This section seeks the shear strain between [110] and [001] at which FeNiPt2 (P4/mmm) attains a mean nearest-neighbour distance of 2.590 Å, to within 0.003 Å, using r2SCAN as implemented in the unnamed plane-wave code. Calculations are available only at 0, +2.25, +4.5 and +6.75 %, so the answer can be given only in terms of these settings.

The search begins at 0 %, where the calculation yields 2.651 Å.

The opening run used a setting at the limit of the range, and its value turned out to be too high. This left only one side of the range open, so the search moved on to +2.25 %, where the value was 2.630 Å.

A linear estimate from the two latest runs gives about +6.5 % for the target, and the nearest available setting, +6.75 %, produces 2.588 Å.

This lies within the tolerance of the target, and the search therefore ends here.